The target is a change in volume per atom of -2.8 % for SiO2 (rutile), with a tolerance of 0.1 %. The pressure is varied between runs, each calculated with rigid-ion Morse in LAMMPS. At settings other than 3, 6, 9 and 12 GPa, no runs could be done.

The first run, at 3 GPa, gives -1.0 %. Since the search began at an end of the range and the result there is too high, only one side of the range is left to examine. The calculation at 6 GPa gives -1.9 %. A straight line fitted through the two latest points meets the target near 9.0 GPa. The closest setting available, 9 GPa, yields -2.8 %. With this value the tolerance is met, and the search is complete.

The following table records each run in the sequence in which it was made.

| pressure (GPa) | change in volume (%) |
|---|---|
| 3 | -1.0 |
| 6 | -1.9 |
| 9 | -2.8 |